The minimum direct gap of 11 crystals with the wurtzite structure is not yet known. One with 3.36 eV, within 0.10 eV, is wanted. They are calculated one at a time with r2SCAN0 in VASP. The geometries come from an earlier relaxation with PBEsol.

The candidates and their known mean atomic mass are as follows:

```
candidate  mean atomic mass (u)
BN                        12.41
CdS                       72.23
CuI                       95.22
CdTe                     120.00
ZnTe                      96.49
MgS                       28.18
CdSe                      95.69
AlP                       28.98
ZnS                       48.72
AlSb                      74.37
CuBr                      71.72
```

Earlier results for crystals with the wurtzite structure show that a higher mean atomic mass mostly goes with a smaller minimum direct gap. This guides the choice among the candidates.

The first candidate is BN. Its minimum direct gap comes out at 11.14 eV. The result is above the target, so a crystal with a higher mean atomic mass comes next. This is CdTe, with 120.00 u. Its result is 2.62 eV. The value is too low. So the next pick is ZnTe, whose mean atomic mass is lower, at 96.49 u. It gives 3.38 eV. This crystal meets the target of 3.36 eV. The search stops here.